To find which of 10 crystals that contain selenium came to a minimum optical phonon frequency of 43.1 cm⁻¹, within 2.0 cm⁻¹, candidates were calculated singly in the unnamed code with PBEsol.

The bulk modulus of each candidate, known from earlier calculations, was as follows.

| candidate | bulk modulus (GPa) |
|---|---|
| SrMnSeO6 (P312) | 115.96 |
| Zn5HgTe3Se3 (P3m1) | 53.15 |
| Mg2Zn2TeSe3 (R3m) | 50.19 |
| MgZn5Se6 (Pmm2) | 61.58 |
| Zn3CdSeS3 (P3m1) | 69.23 |
| Zn2Cd4SeS5 (P3m1) | 62.89 |
| AlGaCu2Te2Se2 (C2) | 63.10 |
| ZnAlSbSe (R3m) | 54.84 |
| Ag2SiSe3 (Cmc2_1) | 53.50 |
| Ga2HgSe2 (C2/m) | 20.98 |

The search was guided by a trend seen earlier for crystals that contain selenium: where the bulk modulus was higher, the minimum optical phonon frequency was mostly higher as well.

Mg2Zn2TeSe3 was calculated first. Its minimum optical phonon frequency was 31.8 cm⁻¹. A candidate with a higher bulk modulus was needed because the result was too low. MgZn5Se6, with 61.58 GPa, gave 41.9 cm⁻¹. This was the crystal sought, and the search ended after two runs.